### A search over biaxial strain in the (100) plane for a chosen volume per atom of SiO2 (Ama2)

Calculations with MACE-MPA-0 in MACE were used to determine at which biaxial strain in the (100) plane the volume per atom of SiO2 (Ama2) came to 15.578 Å³, within 0.060 Å³. Runs were possible at -2, -1, 0, +1 and +2 % and at no intermediate or further settings.

At 0 %, the first run gave 15.902 Å³. The result up to this point had been too high. As stretching a crystal usually gives it more volume, −1 % lay on the side that should correct this, and it gave 15.610 Å³. This met the target within the tolerance, which concluded the search.